Searching among films that contain indium for a crystal with a chosen band gap

Among 14 films that contain indium, one with a band gap of 2.40 eV within 0.10 eV is sought. The calculations use r2SCAN in the unnamed code, one candidate at a time. From earlier calculations, mean nearest-neighbour distance is already known for each candidate:

```
candidate	crystal structure	film	mean nearest-neighbour distance (Å)
ScInN2(110)	P4/mmm	9.1 Å	2.2249
InP(001)	rock salt	13.6 Å	2.7138
YSc2In2N5(010)	Imm2	9.2 Å	2.2633
In2Ge2O7(110)	C2/m	10.5 Å	1.8204
MgHfIn2O6(11-20)	P-3m1	7.0 Å	2.0320
Hf2In5(100)	P4/mbm	10.2 Å	2.9663
In2S3(11-20)	R-3c	9.9 Å	2.5261
In2PN(11-20)	P3m1	3.9 Å	2.1552
AlInCu2O4(10-10)	P-3m1	13.3 Å	1.8862
InBiO3(11-20)	R3c	11.7 Å	2.1215
GaIn(110)	CsCl type	10.0 Å	3.0075
Al3InPt2(311)	–	7 Å, In at the surface	2.5120
TaInO4(010)	P2/c	11.6 Å	1.9477
Sc3GaIn2N6(010)	C2/m	4.8 Å	2.1341
```

Guiding the choice is a rule from earlier results for films that contain indium: as mean nearest-neighbour distance rises, band gap mostly falls.

The first candidate is InP(001), with a band gap of 0.00 eV.

Since the result is too low, TaInO4(010) is chosen next for its smaller mean nearest-neighbour distance of 1.9477 Å, and it gives 3.72 eV.

Joining the last two results by a straight line gives a mean nearest-neighbour distance of about 2.2195 Å. ScInN2(110), with 2.2249 Å, is nearest among those left and yields 0.38 eV.

From the last two results, a straight line points to a mean nearest-neighbour distance of about 2.0573 Å. Closest to that is MgHfIn2O6(11-20), with 2.0320 Å, which gives 2.34 eV.

Being within the tolerance, this crystal concludes the search.